Volume per atom of ZrNbN2 (P4/mmm) as a function of biaxial strain in the (001) plane

The biaxial strain in the (001) plane is sought at which the volume per atom of ZrNbN2 (P4/mmm) comes to 11.536 Å³, to within 0.010 Å³. Runs use PBE with VASP. The answer is limited to the computed settings, which are -0.5, 0, +0.5 and +1 %.

The search begins at 0 % with a result of 11.445 Å³.

The current result is too low, and stretching a crystal usually gives it more volume. The search therefore moves to +0.5 %. This gives 11.530 Å³. The result meets the target of 11.536 Å³ within the tolerance. The search is complete.